**A worked example: the lattice parameter b of ReW (Cmmm) as a function of the share of W replaced by Mn**

Suppose we need the lattice parameter b of ReW (Cmmm) to be 4.4097 Å, to within 0.0030 Å. At which share of W replaced by Mn does that happen? Calculations with PBEsol in VASP 6.6.1 can tell us. In this tutorial, the only settings we can run are 0, 6.25, 12.5 and 25 %.

Starting at 6.25 %, the result is 4.4200 Å. That is too high. With only one run, we do not yet know which way to go, so a second run is made at 12.5 %. It gives 4.4089 Å. Since this lies within the tolerance, no further runs are needed.